Question: at which biaxial strain in the (001) plane does the strain normal to the plane of TiW (CsCl type) reach 0.6 %, within 0.1 %? The answer is obtained from PBEsol calculations in VASP. Calculations are available only at -1, -0.5, +0.5 and +1 %.

An initial calculation at +1 % gives -1.3 %.

It is known that a crystal that is stretched in a plane usually gets thinner across it. As the value so far is too low, the search continued with -0.5 %. The result was 0.7 %. The deviation from the target 0.6 % is within the tolerance, so the search stops here.